Which of 11 crystals of three elements has a formation energy of −0.28 eV/atom, within 0.07 eV/atom? The formation energy is calculated for one candidate at a time with MACE-MPA-0 in MACE 0.3.16.

For each candidate, the mean nearest-neighbour distance is already known from previous calculations and is listed below.

| candidate | mean nearest-neighbour distance (Å) |
|---|---|
| Al4AsN3 (Cm) | 1.9785 |
| MgZn5O6 (R3) | 1.9956 |
| NiPdGe2 (P2_1/m) | 2.4183 |
| Mg3Zn4O7 (Cm) | 1.9928 |
| GeSnSe2 (P4/mmm) | 2.9272 |
| Ti3InN (Pm-3m) | 2.2797 |
| Ga3P2N (Cmc2_1) | 2.1157 |
| VFeSi2 (P2_1) | 2.3234 |
| Al7BN8 (P3m1) | 1.8018 |
| Hf3TiO8 (P-43m) | 2.0088 |
| AlInS3 (R32) | 2.4684 |

The choice of candidates is guided by earlier results for crystals of three elements: there, a larger mean nearest-neighbour distance mostly comes with a higher formation energy.

For the first candidate, Hf3TiO8, the calculation gives −3.56 eV/atom.

To bring the value up, the next candidate should have a larger mean nearest-neighbour distance. The choice is AlInS3, at 2.4684 Å, which gives −0.73 eV/atom.

The result is below the target. The search therefore moves to a crystal with a larger mean nearest-neighbour distance, GeSnSe2 (2.9272 Å), which gives −0.30 eV/atom.

The search is complete after three runs, because this crystal matches the target within the tolerance.